Calculations with rigid-ion Morse, performed in LAMMPS, are used to determine the biaxial strain in the (001) plane at which the strain normal to the plane of SiGeSn2O8 (Pmmm) equals 0.56 % to within 0.05 %. Calculations are available only at the following settings: -1, -0.5, +0.5 and +1 %.

The first run, at +1 %, gives -0.51 %. So far the value is too low. It is known that a crystal that is stretched in a plane usually gets thinner across it. The search therefore moves to -0.5 %, and the result is 0.26 %.

A linear estimate from the last two runs places the target near -1.08 %. The closest setting available is -1 %, which yields 0.53 %. The target of 0.56 % is thereby met within the tolerance, and the search stops here.